Target minimum direct gap in crystals that contain yttrium: candidate search

Target: a minimum direct gap of 4.75 eV, within 0.10 eV, among 12 crystals that contain yttrium. Candidates are calculated one at a time with r2SCAN in VASP.

Previously calculated formation energies of the candidates are as follows.

```json
[
  {"candidate": "KYTi2O6 (P4/mmm)", "formation energy (eV/atom)": -3.32},
  {"candidate": "YScTa2O8 (P2)", "formation energy (eV/atom)": -3.54},
  {"candidate": "Y2AlGa3N6 (Cm)", "formation energy (eV/atom)": -1.08},
  {"candidate": "LiYTi2O6 (Pmn2_1)", "formation energy (eV/atom)": -3.39},
  {"candidate": "Y5GaN6 (P-6m2)", "formation energy (eV/atom)": -1.57},
  {"candidate": "LaYO3 (R-3c)", "formation energy (eV/atom)": -3.78},
  {"candidate": "YScAl2N4 (Cm)", "formation energy (eV/atom)": -1.57},
  {"candidate": "LiYSO (P3m1)", "formation energy (eV/atom)": -2.56},
  {"candidate": "YAl2N3 (C2/c)", "formation energy (eV/atom)": -1.40},
  {"candidate": "YAgSe2 (P3m1)", "formation energy (eV/atom)": -1.43},
  {"candidate": "YGaN2 (C2/m)", "formation energy (eV/atom)": -1.01},
  {"candidate": "YAlGa2N4 (C2/m)", "formation energy (eV/atom)": -0.86}
]
```

Earlier results for crystals that contain yttrium show that those with a higher formation energy mostly have a smaller minimum direct gap. This guides the choice of candidates. The first candidate is LiYSO, with a minimum direct gap of 3.03 eV. Below target. LaYO3, whose formation energy is lower at -3.78 eV/atom, gives 4.95 eV. A straight line through the last two results puts the target at a formation energy of about -3.65 eV/atom. Nearest among those left: YScTa2O8 (-3.54 eV/atom), giving 4.71 eV. This is the crystal that was sought. The search ends.